Adjusting the lattice parameter a of Ge2SnTeSe2 (P3m1) by share of Se replaced by S

For Ge2SnTeSe2 (P3m1), the task is to locate the share of Se replaced by S that gives a lattice parameter a of 4.0649 Å, with a tolerance of 0.0050 Å. The runs are done with PBE in VASP 6.6.1. Runs exist for 0, 33.3, 66.7, 83.3 and 100 % and for no other settings, so the question has to be answered on this grid.

The first run, at 0 %, gives 4.1520 Å. Since the first run, made at the end of the range, gave a value that was too high, every setting that could lower it lies on the same side. We take 33.3 % next and find 4.1216 Å. From a straight line through the two latest points, the target should lie near 95 %. The closest setting available, 100 %, yields 4.0478 Å. Drawing a straight line through the last two results, we expect the target near 85 %. We run the closest available setting, 83.3 %, and obtain 4.0671 Å. The result therefore meets the target of 4.0649 Å within the tolerance, and we end the search.